Sought is a crystal among 11 crystals of space group I-42m whose longitudinal speed of sound is 3.14 km/s (within 0.09 km/s). Candidates are calculated one after the other with LDA, using CP2K 2026.2. Known values of mean atomic mass for all candidates are given in the following table.

\begin{tabular}{lr}
\hline
candidate & mean atomic mass (u) \\
\hline
Zn2GaAgS4 & 54.57 \\
GaCd2AgS4 & 66.33 \\
GaCd2AgSe4 & 89.79 \\
ZnAl2SiAs4 & 55.89 \\
Ag2HgSnSe4 & 106.37 \\
Zn4TeSe2S & 72.39 \\
Al2CuAgTe4 & 91.97 \\
Hg4TeS3 & 128.27 \\
Ag2HgSiTe4 & 119.35 \\
Al4AsP3 & 34.47 \\
ZnGa2SiAs4 & 66.57 \\
\hline
\end{tabular}

Earlier results for crystals of space group I-42m show that those with a higher mean atomic mass mostly have a lower longitudinal speed of sound. This was used to guide the choice of candidates.

The search is started with Al2CuAgTe4. Its longitudinal speed of sound is found to be 4.00 km/s.

With the result above the target, Ag2HgSnSe4 is calculated next, as its mean atomic mass of 106.37 u is higher. This yields 3.44 km/s.

The linear estimate from the last two results is a mean atomic mass of about 114.08 u. The remaining candidate nearest to that is Ag2HgSiTe4, at 119.35 u, and it gave 3.34 km/s.

Too high a value is found, so the search moves to a higher mean atomic mass. For Hg4TeS3, with 128.27 u, 3.11 km/s is obtained.

The target of 3.14 km/s is met within the tolerance, so this crystal is the one that was looked for.